The task is to find the strain along [010] under uniaxial stress at which the volume per atom of FeRuTe4 (P2/m) reaches 21.376 Å³, within 0.020 Å³. We answer this with PBEsol calculations in VASP. Calculations are available only at the following settings: -1, 0, +1 and +2 %.

The first run, at 0 %, gives 21.471 Å³. So far the result is too high, and stretching a crystal usually gives it more volume. The search therefore moves to -1 %, on the side that corrects this, and obtains 21.367 Å³. This meets the target within the tolerance, and the search is complete after two runs.